Searching among crystals that contain sulfur for a given volume per atom

The goal is a volume per atom of 19.34 Å³, to within 0.40 Å³, among 11 crystals that contain sulfur. Candidates are calculated one after another with LDA in CP2K.

Already available for every candidate is its mean atomic mass:

| candidate | mean atomic mass (u) |
|---|---|
| Sn3SO6 (Cmcm) | 48.4 |
| In2S3 (P-3m1) | 65.2 |
| In4TeSe2S (P3m1) | 97.1 |
| Cd2TeS (R3m) | 96.1 |
| Mg4Se3S (Pm-3m) | 45.8 |
| Sn2Pb3Te3S2 (Imm2) | 130.6 |
| HgPbSeS (Pmm2) | 129.7 |
| Na3BS3 (C2/c) | 25.1 |
| CdSnS3 (R3m) | 65.5 |
| Zn2TeS (P3m1) | 72.6 |
| Mo3Se2S4 (P1) | 63.8 |

Earlier results for crystals that contain sulfur show that those with a higher mean atomic mass mostly have a larger volume per atom. This guides the choice of candidates.

1. First run: Cd2TeS, giving 28.76 Å³.
2. Above the target. Next is Na3BS3, whose mean atomic mass is lower at 25.1 u, with a result of 19.26 Å³.

It meets the target 19.34 Å³, and the search ends with this crystal.